## Screening of crystals that contain cobalt for a target longitudinal speed of sound

A longitudinal speed of sound of 4.3 km/s, within 0.1 km/s, is the target for a search among 11 crystals that contain cobalt. Each candidate is calculated in turn with PET-OMat-S in UPET 0.3.1. Values of mean nearest-neighbour distance from earlier calculations are available for all candidates. They are given below.

| candidate | structure | mean nearest-neighbour distance (Å) |
|---|---|---|
| Co3Ag3Sn2 | Pmm2 | 2.6648 |
| Mn2CrCo | Pmm2 | 2.4550 |
| Mn2Co2N | Cmmm | 1.8994 |
| CoMoSiGe | Pmm2 | 2.5246 |
| Co3Cu3W2 | Amm2 | 2.5090 |
| Co2AuPdGe4 | Pm | 2.4309 |
| CoNiPt2 | Cm | 2.5943 |
| ZrHfCo4 | F-43m | 2.5675 |
| Mg4CoNiIr10B4 | P4/m | 2.2974 |
| CoNi2Ru | C2/m | 2.5227 |
| Al2CoNiO6 | R3 | 1.8890 |

A trend is known from earlier results for crystals that contain cobalt: a larger mean nearest-neighbour distance mostly goes with a lower longitudinal speed of sound. It is applied here to guide the choice.

A value of 5.0 km/s is calculated for the first candidate, Mg4CoNiIr10B4. A larger mean nearest-neighbour distance is sought because the last value is too high. The candidate Co2AuPdGe4 (2.4309 Å) is taken and gives 4.4 km/s. This is the crystal that was looked for. The search is concluded after two runs.